To find the share of Cu replaced by Pt at which CaCu5 (P6/mmm) has a volume per atom of 17.0 Å³ (within 0.2 Å³), I did a series of PET-OMAD-S runs with UPET 0.3.1. The set-up only allows runs at 0, 20, 60, 80 and 100 %, so I can't check any intermediate values.

At 20 %, the starting point, the result was 15.1 Å³.

This falls short of the target. With only one point it is unclear in which direction to move, so the next run was at 0 %, which gave 14.5 Å³.

A straight line through the last two runs reaches the target at about 83 %. The nearest available setting is 80 %, which gave 17.1 Å³.

That falls within the tolerance, so no further runs were needed.